This study searches for the biaxial strain in the (010) plane that brings the volume per atom of Zr5Hf2N7 (C2/m) to 12.01 Å³, to within 0.04 Å³, using PBEsol calculations in VASP 6.6.1. Only the settings -2.4, -1.2, 0, +1.2 and +2.4 % were available for the runs.

A first calculation at 0 % returns 11.67 Å³. At this point the result is too low. It is known that stretching a crystal usually gives it more volume. This points the search toward +1.2 %, where the value is 11.85 Å³. A linear estimate from the last two results places the target near +2.3 %, so the next run is at +2.4 %, the closest available setting. It yields 12.04 Å³. This is within the tolerance of the target, so the search ends here.